Our search covers 12 films that contain silicon. The target is a work function of 3.51 eV with a tolerance of 0.04 eV. Each step is one calculation with LDA in GPAW 26.7.0. We start from values found in earlier calculations. The following table gives the mean nearest-neighbour distance for each candidate.

```
candidate	crystal structure	film	mean nearest-neighbour distance (Å)
Ti2Si2GeC(010)	–	8 Å, C at the surface	2.33
WSi2(110)	I4/mmm	11.3 Å	2.52
AlMoSi(001)	–	8 Å, Al at the surface	2.57
PtW3Si3Ge2(100)	–	12 Å, Pt at the surface	2.50
Si2GeC(11-20)	R3m	6.6 Å	1.99
TaNbSi4(0001)	–	9 Å, Ta at the surface	2.56
CoNiSiGe(110)	P4mm	8.9 Å	2.30
TiVSi4(001)	P2/c	5.8 Å	2.42
ZrSiS(100)	P4/nmm	8.8 Å	2.53
TiSi2(001)	Cmcm	5.3 Å	2.46
ZrTiSi2(010)	Pmc2_1	15.3 Å	2.50
NbSi2(001)	I4/mmm	12.2 Å	2.55
```

A trend from earlier results guides the choice. Among films that contain silicon, those whose mean nearest-neighbour distance is larger mostly have a work function that is smaller.

1. We begin with Si2GeC(11-20). Its work function comes out as 4.72 eV.
2. We are above the target, so the next crystal should have a larger mean nearest-neighbour distance. TiVSi4(001) fits, with 2.42 Å, and gives 4.87 eV.
3. The rule of thumb fails for TiVSi4(001). Its result lies further from the target, so the mean nearest-neighbour distance does not tell the whole story. We go on. We are above the target, so the next crystal should have a larger mean nearest-neighbour distance. AlMoSi(001) fits, with 2.57 Å, and gives 3.51 eV.

The calculation for AlMoSi(001) gives 3.51 eV, which is close enough. This is the answer.